A screen of crystals of space group Cm that contain sulfur for a chosen band gap

Which of 11 crystals of space group Cm that contain sulfur has a band gap of 0.56 eV, within 0.07 eV? To answer this, we run PBEsol calculations in VASP 6.6.1, one candidate at a time. The table below lists the formation energy for each candidate, taken from earlier calculations.

```
candidate	formation energy (eV/atom)
Mg4Te3S	-0.9372
Cd5SeS4	-0.6048
Mg6TeSe2S3	-1.2326
Sn2TeS	-0.3579
MnHgS2	-0.3229
Mg8TeSeS6	-1.2930
Sn2SeS	-0.4681
Y2Tl2Te3S	-1.1398
HgPb5Te5S	-0.2335
Cu6SeS5	-0.2225
Ge4Se3S5	-0.2051
```

To choose the next candidate, I rely on earlier results for crystals of space group Cm that contain sulfur: those with a higher formation energy mostly have a smaller band gap.

1. Our first calculation treats Mg4Te3S and gives a band gap of 1.81 eV.
2. To bring the result down, we look for a crystal with a higher formation energy. Ge4Se3S5, at −0.2051 eV/atom, gives 0.00 eV.
3. A straight line through the last two results places the target at a formation energy of about −0.4316 eV/atom. Of the remaining candidates, Sn2SeS comes closest (−0.4681 eV/atom), and it gives 0.56 eV.

This matches 0.56 eV within the tolerance, so the search ends here after three runs.